We search for the share of As replaced by P that brings the volume per atom of Al3SbAs2 (I-4m2) to 24.660 Å³ within 0.100 Å³, using PET-OMat-S in UPET. The setup permits calculations at 0, 25, 50, 75 and 100 % and at no other settings.

A first calculation at 0 % returns 25.660 Å³.
The search opens at the extreme end of the range, and the result there is too high. That leaves settings on one side only. We run 25 % next and obtain 25.142 Å³.
The linear estimate from the last two runs puts the target near 48 %. We run the closest setting, 50 %, and get 24.629 Å³.
This lies within the tolerance around the target of 24.660 Å³, so the search stops after three runs.